### Locating a wanted longitudinal speed of sound among crystals that contain lithium

This section seeks, among 12 crystals that contain lithium, a crystal whose longitudinal speed of sound equals 4.6 km/s to within 0.2 km/s, with each candidate calculated in turn using PET-OMAD-S as implemented in UPET 0.3.1. The search can draw on the mean atomic mass, known for every candidate and set out in the table below.

```
candidate    structure  mean atomic mass (u)
Na3Li3Sb2        P-6m2                    42
LiGaTe2          I-42d                    83
LiGaO2            R-3m                    27
KLi2Sb         Heusler                    44
BaLi         CsCl type                    72
LiH          rock salt                     4
LiIr           WC type                   100
LiHg         CsCl type                   104
Li4MgZn3As4      P-43m                    46
Li7TaO6             R3                    23
Li8Te3S          Pm-3m                    39
Li4Al4SiGe3      P-43m                    32
```

For crystals that contain lithium, earlier results indicate that a higher mean atomic mass mostly comes with a lower longitudinal speed of sound. This relation is used to direct the search.

For the first candidate, LiHg, the result is 2.5 km/s.

Since this is too low, a crystal with a lower mean atomic mass is taken next: BaLi, with a mean atomic mass of 72 u, which gives 2.5 km/s.

Because the value is below the target, Na3Li3Sb2 is tried next, since its mean atomic mass of 42 u is lower. It returns 3.6 km/s.

A linear estimate based on the last two results suggests a mean atomic mass of about 15 u. Of the remaining crystals, Li7TaO6 (23 u) lies nearest to this, and its result is 6.6 km/s.

A linear estimate from the two latest results gives a mean atomic mass of about 36 u for the target, and Li8Te3S, which at 39 u comes nearest among the remaining crystals, gives 4.1 km/s.

A straight line through the last two results puts the target at a mean atomic mass of about 36 u. Among the remaining candidates, Li4Al4SiGe3 comes nearest, with 32 u, and it gives 6.3 km/s.

Across the six runs carried out, no crystal met the requirement. The guiding rule and the values already obtained indicate that the desired mean atomic mass should lie between 32 u and 39 u, and because none of the untried candidates falls inside these bounds, the search was brought to an end. The nearest value was found for Li8Te3S, namely 4.1 km/s.